A search among single layers for a prescribed electron affinity

Among 8 single layers, a crystal is sought whose electron affinity equals 4.44 eV to within 0.07 eV. Candidates are calculated one after the other with rSCAN in GPAW. Prior to these calculations, all structures were relaxed with r2SCAN+D3(BJ).

For each candidate, the band gap has been obtained in earlier calculations. These values are as follows.

\begin{tabular}{lr}
\hline
candidate & band gap (eV) \\
\hline
Bi2Se3 & 1.2 \\
Hf3Se5S & 1.1 \\
GaSe & 2.6 \\
GaTe & 1.8 \\
YCl3 & 5.5 \\
ZrHfSe4 & 0.9 \\
MoS2 & 1.7 \\
AlCl3 & 6.3 \\
\hline
\end{tabular}

For single layers, earlier results indicate that the electron affinity is mostly smaller where the band gap is larger. The choice of the next candidate follows this.

A first calculation for Hf3Se5S yields 4.99 eV. With the value too high, GaTe is chosen next for its larger band gap of 1.8 eV. Its result is 3.75 eV. A straight line through the last two results puts the target at a band gap of about 1.4 eV. Of those left, Bi2Se3 comes nearest (1.2 eV), and it gives 5.03 eV. A straight line through the last two results puts the target at a band gap of about 1.5 eV. Of the remaining candidates, MoS2 comes nearest (1.7 eV), and it gives 4.47 eV. The result matches the target of 4.44 eV, so this is the crystal that was looked for.